## Finding the share of Ti replaced by Zr for a target volume per atom in TiN (rock salt)

We look for the share of Ti replaced by Zr at which TiN (rock salt) has a volume per atom of 10.1 Å³. A deviation of up to 0.1 Å³ is accepted. The calculations use LDA in Quantum ESPRESSO 7.5. Calculations are available only at 0, 25, 50, 75 and 100 %.

At 50 %, the first run gives 10.5 Å³. The first value lies above the target. One run cannot tell which way to move. A second run at 0 % gives 9.1 Å³. A straight line through the last two runs reaches the target at about 36 %. The nearest available setting is 25 %. It gives 9.8 Å³. No available setting meets the target. The results for 25 % and 50 % lie on either side of 10.1 Å³. Both miss the tolerance. The closest is 25 %, which gives 9.8 Å³. Straight-line interpolation puts the target at about 36 %.